The pressure at which the density of Ga3B2Sb2P3 (R3m) reaches 4.84 g/cm³, within 0.02 g/cm³, is sought by calculations with PBE in VASP. No settings other than 0, 2, 4 and 8 GPa were considered in the runs.

The first calculation, at 0 GPa, results in 4.71 g/cm³. It is known that pressure raises the density. As the current value is too low, 2 GPa is run next and gives 4.83 g/cm³. With this, the tolerance is satisfied. In total, two runs were made.